## Tuning the electron affinity of AgCl (rock salt) by adjusting the thickness of a film with (001) faces

The aim here is to find the thickness of a film with (001) faces at which AgCl (rock salt) has an electron affinity of 5.09 eV, give or take 0.01 eV, using calculations with LDA in VASP. Before any of these values were calculated, the structures were relaxed using PBE. Only certain settings are open to the calculations here, namely 8.4, 11.2, 14 and 16.8 Å.

A first calculation at 11.2 Å comes out at 5.05 eV.

The result lies below the target. To learn which way to move, we need a second point, so the next run is at 14 Å. It comes out at 5.06 eV.

The last step went the right way but not far enough, so the next run is at 16.8 Å, further on. It gives 5.09 eV.

That is within the tolerance, so the search stops here.

Here, for completeness, are all the calculations in the order they were done.

```
thickness (Å),electron affinity (eV)
11.2,5.05
14,5.06
16.8,5.09
```